# Choosing from hydrogen interstitials in crystals that contain copper by defect formation energy

To find which of 10 hydrogen interstitials in crystals that contain copper comes within 0.02 eV of a defect formation energy of 0.48 eV, I ran r2SCAN in VASP for one candidate at a time. Previous calculations provide the maximum shift of a host atom for all candidates, as follows:

\begin{tabular}{lrrr}
\hline
candidate & crystal structure & defect & max. shift of a host atom (Å) \\
\hline
Al3CuRu & I4mm & H interstitial, cell of 26 atoms & 0.3 \\
Cu3Au & Cu3Au type & H interstitial, cell of 33 atoms & 0.0 \\
Cu3AgO2 & R-3m & H interstitial, cell of 25 atoms & 0.4 \\
MgCu4Sn & F-43m & H interstitial, cell of 25 atoms & 0.1 \\
CaCuSb & P6\_3/mmc & H interstitial, cell of 25 atoms & 0.3 \\
Cu & fcc & H interstitial, cell of 28 atoms & 0.0 \\
Al4Cu & I4/mmm & H interstitial, cell of 26 atoms & 0.1 \\
MgAl2Cu & Cmcm & H interstitial, cell of 33 atoms & 0.2 \\
Cu3Ag & Cu3Au type & H interstitial, cell of 33 atoms & 0.0 \\
Cu2O & Pn-3m & H interstitial, cell of 25 atoms & 0.2 \\
\hline
\end{tabular}

Earlier results for hydrogen interstitials in crystals that contain copper point to a rule that holds for most of them: a larger maximum shift of a host atom goes with a higher defect formation energy. The candidates were picked on that basis.

The search begins with the H interstitial in MgCu4Sn, whose defect formation energy is 0.54 eV. Above the target. The H interstitial in Cu has a smaller maximum shift of a host atom, 0.0 Å, and gives 0.48 eV. This is the crystal I was looking for, so the search ends here.